A search over the pressure for a target volume per atom of Ba2CuTeSe6 (I4/m)

At which pressure does Ba2CuTeSe6 (I4/m) attain a volume per atom of 28.1 Å³ within 0.1 Å³? I address this question with r2SCAN in VASP. For this question I was limited to 0, 0.5, 1 and 1.5 GPa.

A first calculation at 0 GPa results in 28.7 Å³.

At this point my result was too high. It is known that pressure lowers the volume per atom, so the next setting I chose was 0.5 GPa, and it yielded 28.4 Å³.

A linear estimate from the last two points gives about 1.00 GPa. I therefore run at 1 GPa, the nearest available setting, and get 28.1 Å³.

The result agrees with 28.1 Å³ within the tolerance, which concluded the search. In total I made three runs.

For completeness, I list every run in the sequence in which it was carried out.

```
pressure (GPa)  volume per atom (Å³)
0                               28.7
0.5                             28.4
1                               28.1
```